Finding a crystal with a chosen longitudinal speed of sound among crystals of space group Fm-3m

The task is to pick, from 12 crystals of space group Fm-3m, a crystal whose longitudinal speed of sound is 5.5 km/s, give or take 0.1 km/s. Each candidate is calculated in turn with PET-OMat-S, using UPET.

We already know the mean atomic mass of every candidate. It is shown in the table below.

```
candidate	mean atomic mass (u)
MnCo6O8	36
AlAg7	98
NiAu7	180
Rb2PtCl6	64
InPd6Sn	109
Ba2CaTeO6	54
La2MnFeO6	48
Cs2PtCl6	75
Co7Pt	76
FeW3	152
K2PtCl6	54
Fe8CN	47
```

Let us use what is already known about crystals of space group Fm-3m. For these crystals, earlier results show that a higher mean atomic mass mostly comes with a lower longitudinal speed of sound, and this helps us decide which candidate to try. We start with InPd6Sn, whose longitudinal speed of sound comes out as 4.3 km/s. Since the value is too low, a crystal with a lower mean atomic mass is chosen next. This is Cs2PtCl6, with 75 u, and it gives 2.3 km/s. With Cs2PtCl6, the value went the wrong way, even though the rule of thumb suggested otherwise. This shows that the mean atomic mass alone does not decide the result. The search goes on. Since the value is too low, a crystal with a lower mean atomic mass is chosen next. This is MnCo6O8, with 36 u, and it gives 6.3 km/s. Joining the last two results with a straight line points to a mean atomic mass near 44 u. We choose Fe8CN, whose mean atomic mass of 47 u is closest, and get 5.5 km/s. This falls within the tolerance, so the search is complete after four runs, and this crystal is our answer.